Calculations with WC in Elk, one candidate at a time, are used to find which of 9 crystals of three elements has an effective hole mass of 1.2 mₑ, allowing 0.1 mₑ. The structures themselves were not optimized in this step but had already been relaxed with PBEsol.

Each candidate's band gap has been calculated before, and those values are collected below.

```
candidate                  band gap (eV)
NaTlI2 (P4/mmm)                     1.82
K2HF (P4/mmm)                       3.97
BaNaF3 (cubic perovskite)           6.12
Mg3AsP (P3m1)                       1.04
AlB3N4 (P-43m)                      3.49
TiPdGe (half-Heusler)               0.70
ZnSiN2 (R-3m)                       2.24
KZnP (P-6m2)                        0.83
Tl3AsS3 (R3m)                       0.71
```

In earlier calculations on crystals of three elements, a larger band gap has mostly been accompanied by a larger effective hole mass, which gives the search a sensible direction. To start with, KZnP is calculated and gives 0.2 mₑ. Since the value is below the target, the search moves to a crystal with a larger band gap, namely K2HF (3.97 eV), which gives 1.2 mₑ. This is within the tolerance of the target value, so this crystal is the answer.